Goal: find the strain along [010] under uniaxial stress at which the uniaxial stress of Ti3GeO8 (Pm) reaches -1.6 GPa, within 0.2 GPa. We run PBEsol calculations in VASP. The setup allows runs at -2, -1, +1 and +2 % and at no other settings.

The run at +2 % gives 2.6 GPa. The current value is too high. Because more stretching needs more tensile stress, the search continues with +1 % and gets 1.1 GPa. The linear estimate from the last two runs points to -0.8 %. We run at -1 %, the closest setting we have, and get -1.0 GPa. We fit a straight line to the last two runs, which hits the target near -1.6 %. The run at -2 %, closest to that, gives -1.7 GPa. The value is close enough to -1.6 GPa, so the search closes after four runs.